Which of the crystals that contain zinc has the wanted minimum direct gap

Among 10 crystals that contain zinc, we looked for one with a minimum direct gap of 1.562 eV, within 0.100 eV. The minimum direct gap was calculated with PBE in VASP 6.6.1, candidate by candidate.

Each candidate had a volume per atom from previous calculations. These values are listed below.

```
candidate             volume per atom (Å³)
ZnSnAsP (I2_12_12_1)                 24.72
Zn4HgTeSe4 (Imm2)                    26.10
MgZnGe2O6 (R3)                       10.22
ZrTiZn2O6 (R3)                       11.36
SrYTaZnO6 (F-43m)                    12.85
Mg5ZnO6 (P31m)                       12.19
Zn2GaCuSe4 (I-42m)                   23.16
ZnBeS2 (P3m1)                        17.29
Zn2Al3GaO8 (Cm)                      10.38
CaZn2CdO4 (Amm2)                     15.47
```

For crystals that contain zinc, earlier data linked volume per atom and minimum direct gap. A larger volume per atom mostly came with a smaller minimum direct gap. That guided which candidate we tried.

The search began with ZrTiZn2O6, which gave 3.289 eV. Above the target. A crystal with a larger volume per atom was needed. We took ZnBeS2 (17.29 Å³), which gave 3.107 eV. The result was above the target. We chose ZnSnAsP, whose volume per atom was larger at 24.72 Å³. It gave 0.172 eV. The result was below the target. We chose Zn2GaCuSe4, whose volume per atom was smaller at 23.16 Å³. It gave 0.423 eV. The target window for volume per atom was set at 17.29 Å³ to 23.16 Å³. It followed from the earlier results and the rule that guided the search. No candidate left untried had a volume per atom inside it. The nearest value was Zn2GaCuSe4's, 0.423 eV. The search ended there.